## Mean nearest-neighbour distance of Sn (I4_1/amd) as a function of pressure

For Sn (I4_1/amd), the aim is a mean nearest-neighbour distance of 2.91 Å within 0.01 Å, reached by varying the pressure. The runs use PBEsol in VASP. Calculations are available only at the settings 0, 2, 4, 6 and 8 GPa.

At 0 GPa, the initial run gives 3.02 Å. It is known that pressure usually brings the atoms closer together. As the result so far is too high, the search moves to 4 GPa, where the value is 2.96 Å. By a linear estimate through the last two points, the target lies at about 7.3 GPa. The next run therefore uses 8 GPa and gives 2.91 Å. This is within the tolerance, and the search ends after three runs.